The mean nearest-neighbour distance of ZnCdTeSe (Pmm2) depends on the strain along [010] under uniaxial stress. The setting at which it reaches 2.613 Å, within 0.001 Å, is located here by calculations with PBE+D4 in CP2K. It should be understood that results can be obtained solely at -2, -1, 0, +1 and +2 %.

The first run, at 0 %, gives 2.610 Å. At this stage the result is too low. It is known that stretching a crystal usually moves its atoms apart, and the search therefore moves to +2 %, where the value is 2.615 Å. A linear estimate from the last two results places the target near +1.2 %. The run is therefore made at +1 %, the closest setting available, and yields 2.613 Å. At +1 % the result, 2.613 Å, is within the required tolerance. The search is complete after three runs.